Goal: a density of 3.736 g/cm³ for ScOF (P2_1/c), within 0.007 g/cm³, by adjusting the biaxial strain in the (001) plane. All runs use r2SCAN in VASP. In this workflow I am limited to the settings -1, 0, +1 and +2 %.

My first run is at 0 % and gives 3.837 g/cm³. The value so far is too high. Since stretching a crystal usually lowers its density, I moved to +1 %, which gave 3.787 g/cm³. A straight line through the last two runs reaches the target at about +2.0 %. The nearest available setting is +2 %, which gives 3.738 g/cm³. The value is within the tolerance, which completes the search in three runs.